The aim was to find the biaxial strain in its plane at which the minimum direct gap of BN (single layer) reached 4.59 eV, within 0.01 eV. Each run was a PBEsol calculation in GPAW. The settings open to the runs were limited to 0, +0.8, +1.6 and +2.4 %.

The starting point was +1.6 %, where the value came out as 4.53 eV. The result lay below the target, and a second point was needed to find the direction. At +0.8 % the value was 4.59 eV. That value was close enough to 4.59 eV, and the search stopped there, having taken two runs.